### Tuning the in-plane stress of Fe3O4 (Fd-3m) by biaxial strain in the (110) plane

Question: at which biaxial strain in the (110) plane does the in-plane stress of Fe3O4 (Fd-3m) reach -2.8 GPa, within 0.3 GPa? The answer is obtained from PBEsol calculations in VASP. Calculations are available only at -1.6, -0.8, +0.8 and +1.6 %.

The search begins at +1.6 % with a result of 3.7 GPa. It is known that more stretching needs more tensile stress. As the value so far is too high, the search continued with -0.8 %. The result was -1.3 GPa. A straight line through the last two runs reaches the target at about -1.52 %. The nearest available setting is -1.6 %, which gives -2.9 GPa. The deviation from the target -2.8 GPa is within the tolerance, so the search stops here.